Finding the pressure that gives BaTiO3 (P4mm) a set minimum direct gap

Find, with PBE in FLEUR, the pressure that gives BaTiO3 (P4mm) a minimum direct gap of 2.21 eV within 0.01 eV. All structures had been relaxed with PBEsol first. The search is restricted to the settings 0, 2, 4 and 8 GPa.

Start at 0 GPa, which gives 2.27 eV.

With the extreme setting the value is too high, which leaves settings on one side only. 4 GPa comes next and gives 2.16 eV.

A linear estimate puts the target at about 2.2 GPa, so 2 GPa is next and gives 2.21 eV.

This matches 2.21 eV within the tolerance. The search ends after three runs.